# Finding the right strain along [0001] under uniaxial stress for the transverse strain of AlGaAsN (R3m)

For AlGaAsN (R3m), we want a transverse strain of 0.16 % (within 0.03 %) and ask which strain along [0001] under uniaxial stress gives it. Calculations with PET-MAD-S 1.6 in UPET 0.3.1 were used to find out. The runs were limited to -1, -0.5, +0.5 and +1 %, so no other settings were available to us.

We started at +1 % and got -0.30 %. Our current value is too low. From physics we expect that a crystal that is stretched in one direction usually shrinks across it. Following that, we chose +0.5 %, and it gave -0.15 %. Drawing a straight line through the last two results puts the target near -0.53 %, so we ran the closest available setting, -0.5 %, and got 0.14 %. That lies within the tolerance of the target, so no more runs are needed.